To find which of 12 crystals of space group P4/mmm has a longitudinal speed of sound of 6.64 km/s within 0.20 km/s, candidates are calculated singly with PET-MAD-S 1.6 in UPET 0.3.1. The mean atomic mass is already known for each candidate:

| candidate | mean atomic mass (u) |
|---|---|
| YGaN2 | 47 |
| SrLi4Se2Br2 | 48 |
| MgAl | 26 |
| NaInICl | 75 |
| TiTaCN | 64 |
| ZrTiN2 | 42 |
| NbMo5 | 95 |
| Ti3Ru2W | 88 |
| ZnSnTeSe | 98 |
| LiAgCl2 | 46 |
| TaAl6W | 66 |
| Rb2AgSbI6 | 116 |

The choice among crystals of space group P4/mmm is guided by earlier results. Within crystals of space group P4/mmm, a higher mean atomic mass mostly comes with a lower longitudinal speed of sound.

The first candidate is NaInICl, with a longitudinal speed of sound of 2.74 km/s.

Since the value is below the target, MgAl is chosen for its lower mean atomic mass of 26 u. Its result is 6.78 km/s.

This is the crystal sought. The search took two runs.